This study searches among 11 crystals of three elements for one with a volume per atom of 10.244 Å³, to within 0.600 Å³, calculating candidates one by one with PET-OMAD-S in UPET. The mean atomic mass is already known for each candidate and is listed in the following table.

```
candidate  structure  mean atomic mass (u)
Sc3AlN4        Pm-3m                    27
Rh2SbSe8         P-1                    87
HfTi3N4        Pm-3m                    47
BaAuP       P6_3/mmc                   122
Si2SnC3         Imm2                    35
Si3GeC2        I-4m2                    30
ZrTa2C3        P-3m1                    82
LiBi6Se8         R-3                   126
AlRu2W       Heusler                   103
WSiAs         P4/nmm                    96
NbW3O8          P2/m                    64
```

Previous work on crystals of three elements indicates that a higher mean atomic mass usually accompanies a larger volume per atom. This relation helps decide which candidate to try next.

The search starts with AlRu2W. Its calculated volume per atom is 13.959 Å³.

Since the last result is too high, ZrTa2C3 is chosen next for its lower mean atomic mass of 82 u. The calculation gives 11.441 Å³.

A straight line through the last two results puts the target at a mean atomic mass of about 72 u. Of the crystals left, NbW3O8 comes nearest (64 u), and it gives 11.146 Å³.

The result lies above the target, so the next choice is HfTi3N4, with a lower mean atomic mass of 47 u. This gives 9.903 Å³.

This crystal meets the requirement, and the search is complete after four runs.